# Crystals of space group P6/mmm with a desired entropy at 298 K

Among 10 crystals of space group P6/mmm, we seek one with an entropy at 298 K of 14.40 J/(K·mol of atoms) ± 1.00 J/(K·mol of atoms), computing candidates in turn with PBEsol using VASP 6.6.1.

The table gives the known mean atomic mass of every candidate.

| candidate | mean atomic mass (u) |
|---|---|
| MgB2 | 15.3 |
| VB2 | 24.2 |
| HfAl3B8 | 28.8 |
| ScHf3B8 | 55.6 |
| Y3ZrB8 | 37.0 |
| LaCu2 | 88.7 |
| Mg3ScB8 | 17.0 |
| Hf3TiB8 | 55.8 |
| LaCu5 | 76.1 |
| Hf3NbB8 | 59.6 |

The choice is guided by earlier results for crystals of space group P6/mmm: those with a higher mean atomic mass mostly have a higher entropy at 298 K.

1. LaCu2 is tried first, with an entropy at 298 K of 42.26 J/(K·mol of atoms).
2. This is too high, so a crystal with a lower mean atomic mass follows: VB2 (24.2 u), giving 10.26 J/(K·mol of atoms).
3. From a straight line through the last two points, the target lies at a mean atomic mass near 32.5 u. We calculate HfAl3B8 (28.8 u) and obtain 13.18 J/(K·mol of atoms).
4. The linear estimate is a mean atomic mass of about 30.7 u. Y3ZrB8, whose mean atomic mass is 37.0 u, comes nearest and gives 14.32 J/(K·mol of atoms).

This crystal fulfils the requirement, and the search is complete after four runs.